**Adjusting pressure to reach a target mean nearest-neighbour distance in Ga5InAs3P3 (P3m1)**

At which pressure does the mean nearest-neighbour distance of Ga5InAs3P3 (P3m1) reach 2.4034 Å, within 0.0020 Å? We answer this with calculations using PET-OMat-S+D3(BJ) in UPET 0.3.1. For this question, the set of allowed settings is fixed: 0, 1.5, 3 and 4.5 GPa.

We start at 1.5 GPa. The result is 2.3874 Å.

The next run uses 0 GPa and gives 2.4030 Å. This choice follows from two facts: the value so far is too low, and pressure usually brings the atoms closer together. This result is within the tolerance, and the search ends after two runs.